Which of the films with (11-20) faces that contain chlorine has the wanted ionisation energy

Among 9 films with (11-20) faces that contain chlorine, one with an ionisation energy of 5.6 eV is sought, within 0.1 eV. The ionisation energy comes from HSE06 runs in VASP, one candidate after the other. All geometries come from an earlier relaxation with PBE.

Known values of the band gap, from earlier calculations:

```
candidate          crystal structure    film  band gap (eV)
GaCuPCl(11-20)                   R3m   7.7 Å          2.873
K2HCl(11-20)                    R-3m   8.6 Å          3.767
CuAgCl2(11-20)                  P3m1   5.9 Å          3.143
Na3ICl2(11-20)                 P-3m1   8.5 Å          4.375
Sn2SbCl(11-20)                  R-3m   4.5 Å          0.945
Li4BrCl3(11-20)                 R-3m   9.3 Å          5.687
Cs2GaAgCl6(11-20)              P-3m1  14.8 Å          3.679
Cd2AsCl(11-20)                  P3m1   6.7 Å          1.723
K2BrCl(11-20)                   R-3m   9.2 Å          5.109
```

Earlier results for films with (11-20) faces that contain chlorine show that those with a larger band gap mostly have a higher ionisation energy. This guides the choice of candidate.

For GaCuPCl(11-20), the first candidate, the ionisation energy comes out as 6.2 eV. Since the value is too high, Cd2AsCl(11-20) is tried next for its smaller band gap of 1.723 eV. It gives 5.6 eV. This crystal meets the target of 5.6 eV, and the search ends after two runs.